Searching crystals that contain platinum for a target Young's modulus

This search looks among 11 crystals that contain platinum for one whose Young's modulus equals 266.83 GPa, within 9.00 GPa. Candidates are calculated one after the other with PBEsol in VASP.

The table below lists the volume per atom of each candidate, taken from earlier calculations.

| candidate | volume per atom (Å³) |
|---|---|
| AlPt3 (I4/mcm) | 14.5 |
| Ta4NiPt (I422) | 16.3 |
| Pd2PtTe6 (R-3) | 24.0 |
| NbAlPtRu (P4mm) | 14.7 |
| YPt3B (R-3m) | 15.7 |
| VPtSi (half-Heusler) | 15.9 |
| VPt (Pmma) | 13.8 |
| ScPtSb (half-Heusler) | 21.0 |
| HfPtSi (Pnma) | 15.7 |
| Pt3Re (I4/mmm) | 14.7 |
| FeNi2Pt (Pmma) | 12.0 |

The choice of candidates is guided by earlier results for crystals that contain platinum: there, a larger volume per atom mostly comes with a lower Young's modulus.

1. The first candidate is VPt, with a calculated Young's modulus of 339.73 GPa.
2. To bring the value down, the next candidate should have a larger volume per atom. The choice is Ta4NiPt, at 16.3 Å³, which gives 261.90 GPa.

The search is complete after two runs, because this crystal matches the target within the tolerance.